Target: a mean nearest-neighbour distance of 1.9158 Å (tolerance 0.0010 Å) for GaAlN2 (P3m1), adjusted through the pressure. Method: PET-OMat-S, UPET. Within this data set, the setting takes the values 0, 2.5, 5 and 7.5 GPa only.

At 0 GPa, the first calculation yields 1.9241 Å.

Because pressure usually brings the atoms closer together and the present value is too high, setting 5 GPa was taken next. It gave 1.9077 Å.

From a straight line through the previous two runs, the target is expected at about 2.5 GPa. The next run was therefore made at 2.5 GPa and gives 1.9156 Å.

This value lies within the tolerance of the target, and the search stops here.